## Setting the biaxial strain in the (100) plane to get the target in-plane stress for ZrHf3O8 (P-4m2)

The question was what biaxial strain in the (100) plane brings the in-plane stress of ZrHf3O8 (P-4m2) to 2.1 GPa, give or take 0.5 GPa. I searched for the answer with PBE in VASP. The settings available to me are -2, -1, +1 and +2 %, and nothing in between.

My first run, at +2 %, gave 4.3 GPa. The last result was too high, and since more stretching needs more tensile stress, +1 % was the sensible next setting. That run gave 2.4 GPa. That falls within the tolerance, so I did not need further runs. It took two runs in all.